For W3MoTeS7 (single layer), we search for the biaxial strain in its plane that brings the effective electron mass to 0.333 mₑ, accepting any result within 0.007 mₑ. All runs use PW91 in GPAW 26.7.0. All calculations start from structures previously relaxed with r2SCAN. Runs are available at -1.2, 0, +1.2 and +2.4 % and at no other settings.

Starting at +1.2 %, we get a result of 0.352 mₑ.

The result is too high, but a single run says nothing about which way to go. A second run at −1.2 % gives 0.467 mₑ.

Since the last step took us away from the target, the next setting is +2.4 %, on the other side. It gives 0.331 mₑ.

The run at +2.4 % gives 0.331 mₑ, which meets the target of 0.333 mₑ. The search took three runs.